# Finding the share of La replaced by Sr at which La2AuPt (Amm2) reaches a chosen lattice parameter b

The question here is at which share of La replaced by Sr the lattice parameter b of La2AuPt (Amm2) reaches 3.9802 Å, within 0.0020 Å. Calculations with PBEsol in VASP answer it. One thing to be aware of is that the setting cannot be varied freely. Runs are possible at 0, 8.33, 12.5 and 25 % and at no other values.

At 12.5 %, the starting point, the result is 3.9839 Å.

The value is too high, but a single run cannot show which way the setting should change. A second run at 25 % gives 3.9883 Å.

Drawing a straight line through the last two results puts the target at roughly 2.0 %. The closest setting I could use is 0 %, and it gives 3.9445 Å.

The results at 0 % and 12.5 % bracket the target. A run at 8.33 %, between them, gives 3.9792 Å.

That is within the tolerance, so the search stops here.

An interpolation between the runs puts exactly 3.9802 Å at about 9.22 %.